# A search for a set effective hole mass across crystals that contain cadmium

We calculate the effective hole mass of 11 crystals that contain cadmium one by one with PBEsol in Quantum ESPRESSO until one lands within 0.010 mₑ of 0.318 mₑ. Before these runs, PBE relaxes each crystal structure.

The table below lists the band gap of each candidate from earlier calculations.

```
candidate           band gap (eV)
Zn2Cd2Te3Se (Pmm2)           0.49
Zn5CdSe3S3 (P3m1)            1.01
MgZn5Cd2S8 (P3m1)            1.47
MgZnCd2Te3Se (Pm)            0.79
MgZnCdS3 (P3m1)              1.47
MgZnCdSe3 (P3m1)             0.83
MgZnCdTe3 (P3m1)             0.81
Sc2CdS4 (I-4)                2.29
BeCd2HgS4 (Pm)               0.86
MgCd3Se2S2 (P3m1)            0.85
MgZn5Cd2Se8 (P3m1)           0.75
```

Among crystals that contain cadmium, those with a larger band gap mostly have a larger effective hole mass, according to earlier results. We use this to choose the next candidate.

Starting with MgZnCdSe3, we obtain 0.289 mₑ.

The value undershoots, so we select MgCd3Se2S2, whose band gap of 0.85 eV is larger. This gives 0.327 mₑ.

This crystal fits the target of 0.318 mₑ, and the search stops here.